Finding the biaxial strain in the (0001) plane that gives AlAgPt3O8 (R3m) a wanted volume per atom

We want the volume per atom of AlAgPt3O8 (R3m) to be 11.607 Å³, within 0.020 Å³, and vary the biaxial strain in the (0001) plane to get there. The calculations use PBEsol in VASP 6.6.1. Only the following settings can be run: -2, -1, 0, +1 and +2 %.

A first calculation at +2 % gives 11.928 Å³. The value so far is too high. Since stretching a crystal usually gives it more volume, the next setting should lie on the side that corrects this, so the next run uses +1 %. It gives 11.822 Å³. Drawing a straight line through the last two points puts the target near -1.0 %. We run at -1 %, the closest setting, and get 11.611 Å³. Since this lies within the tolerance, the setting is accepted and the search ends.